Goal: find which of 10 crystals with the Heusler structure comes to a shear modulus of 29.8 GPa, within 1.0 GPa. I ran PET-MAD-S 1.6 in UPET, one candidate after another.

From earlier calculations I have the mean nearest-neighbour distance for every candidate:

```
candidate  mean nearest-neighbour distance (Å)
Mg2AgAu                                   2.84
Ru2SiGe                                   2.56
LiGaAg2                                   2.73
TaNb2W                                    2.83
LiAg2Sn                                   2.86
Sc2ZnPd                                   2.86
InCuAu2                                   2.80
Ba2AuP                                    3.41
LaTlHg2                                   3.24
LaZnHg2                                   3.12
```

Among crystals with the Heusler structure, a larger mean nearest-neighbour distance has mostly gone with a lower shear modulus in earlier results, so I let that guide which candidate to try.

1. The search starts at LaTlHg2, whose shear modulus is 9.4 GPa.
2. That is too low, so next is a crystal with a smaller mean nearest-neighbour distance: LiAg2Sn, with 2.86 Å. It gives 22.4 GPa.
3. From a linear estimate over the last two runs, the mean nearest-neighbour distance should be about 2.64 Å. The closest remaining candidate is Ru2SiGe at 2.56 Å, which gives 120.6 GPa.
4. Linear estimate: mean nearest-neighbour distance of about 2.84 Å. Nearest candidate left: Mg2AgAu (2.84 Å), result 29.6 GPa.

That matches the target of 29.8 GPa within the tolerance, so this crystal is the one, found after four runs.